### Choice of the biaxial strain in the (111) plane for a prescribed minimum direct gap of ZnS (zinc blende)

We determine the biaxial strain in the (111) plane at which the minimum direct gap of ZnS (zinc blende) reaches 8.06 eV within 0.01 eV, using ωB97X calculations in VASP. Structural relaxation was performed with r2SCAN before the property calculations. Calculations are available only at the following settings: -0.5, 0, +0.5 and +1 %.

The first setting, 0 %, yields 8.03 eV. The result is below the target. A single run does not indicate the direction, so -0.5 % is tested next, giving 8.06 eV. This lies within the tolerance, and the search ends.